Which of 11 crystals that contain cadmium has a minimum direct gap of 3.232 eV, within 0.060 eV? Minimum direct gap is calculated for one candidate at a time with SCAN in VASP 6.6.1. Crystal structures were relaxed with PBE before these calculations. Each candidate is listed with its known mean atomic mass.

| candidate | structure | mean atomic mass (u) |
|---|---|---|
| ZnCdSeS | Cm | 72.2 |
| CdHg2Te3 | C2 | 149.4 |
| BeCd2HgSe4 | Pm | 93.8 |
| Zn2Cd3HgTe6 | P3m1 | 119.5 |
| Li6CdO4 | P4_2/nmc | 19.8 |
| Ga2CdO4 | spinel | 45.1 |
| ZnCdTe2 | R3m | 108.2 |
| Zn5CdSeS5 | P3m1 | 56.5 |
| Zn2Cd3TeSe4 | Cm | 91.1 |
| Cd2SeS | Pmn2_1 | 84.0 |
| Mg2Zn5CdO8 | R3m | 38.5 |

Among crystals that contain cadmium, a higher mean atomic mass has mostly gone with a smaller minimum direct gap in earlier results, and the search uses this.

The first candidate is Zn2Cd3TeSe4. Its minimum direct gap is 0.934 eV.

Below target. A candidate with a lower mean atomic mass is taken: Li6CdO4, mean atomic mass = 19.8 u, giving 3.254 eV.

This is the crystal being searched for, and the search ends.